## SiPbN2F2 (Cmmm) and pressure: a step-by-step search for a wanted mean nearest-neighbour distance

The task is to find the pressure at which SiPbN2F2 (Cmmm) has a mean nearest-neighbour distance of 1.8781 Å, give or take 0.0010 Å. We use PBEsol in VASP 6.6.1 and try one setting after another. Only 0, 2.5, 5 and 7.5 GPa are available as settings for the runs, and any answer must be chosen from among them.

At 0 GPa, the starting point of the search, the result is 1.8945 Å. Since the result so far is too high and since pressure usually brings the atoms closer together, the sensible next step is 2.5 GPa. Running it gives 1.8859 Å. Using a straight line through the last two points, we estimate that the target lies at about 4.8 GPa. The run at 5 GPa, the nearest available setting, yields 1.8778 Å. This is close enough to 1.8781 Å to count as a match, so no further runs are needed. In total we made three runs.